Identification of a crystal with a prescribed formation energy among crystals that contain zirconium

Calculations with MACE-MPA-0 in MACE are used to find, among 10 crystals that contain zirconium, a crystal whose formation energy equals −0.94 eV/atom to within 0.08 eV/atom. Only one candidate is calculated at a time.

For each candidate, the mean nearest-neighbour distance has been obtained in earlier calculations. These values are collected in the table below.

| candidate | mean nearest-neighbour distance (Å) |
|---|---|
| Ba4ZrTiSn2O12 (I4/mmm) | 2.2295 |
| Zr2TiSnO8 (Pmma) | 2.0550 |
| ZrRuPb2O6 (R3m) | 2.1418 |
| ZrHf3C4 (Pm-3m) | 2.3351 |
| ZrTi3N4 (Pm-3m) | 2.1826 |
| MgZrTa2O8 (P2) | 1.9695 |
| ZrHgB2O6 (R-3) | 1.5659 |
| ZrHfN2 (P4/nmm) | 2.2406 |
| BaZr2PbO6 (I-42m) | 2.2533 |
| ZrTiSi4 (C2/m) | 2.5236 |

Candidates were chosen with reference to earlier results for crystals that contain zirconium, which show that a larger mean nearest-neighbour distance mostly goes with a higher formation energy. Starting with Ba4ZrTiSn2O12, a value of −2.81 eV/atom is obtained. This result is too low, so a crystal with a larger mean nearest-neighbour distance is taken next: ZrTiSi4, with a mean nearest-neighbour distance of 2.5236 Å. It gives −0.59 eV/atom. This result is too high, so a crystal with a smaller mean nearest-neighbour distance is taken next: ZrHf3C4, with a mean nearest-neighbour distance of 2.3351 Å. It gives −0.99 eV/atom. This crystal is thus the one sought, and no further candidates were calculated. In total, three runs were made.